# Search over strain along [010] under uniaxial stress for a prescribed volume per atom of WMoTe4 (C2/m)

This section describes a search for the strain along [010] under uniaxial stress that brings the volume per atom of WMoTe4 (C2/m) to 26.38 Å³, within 0.01 Å³. All runs use rVV10 in the unnamed code. Calculations are available only at the following settings: -1.5, -1, -0.5 and 0 %.

The search begins at −1 %, where the result is 26.46 Å³. At this stage the result is too high. It is known that stretching a crystal usually gives it more volume. The search therefore moves to −1.5 %, where the calculated value is 26.38 Å³. This is sufficiently close to 26.38 Å³, and the search concludes at this point.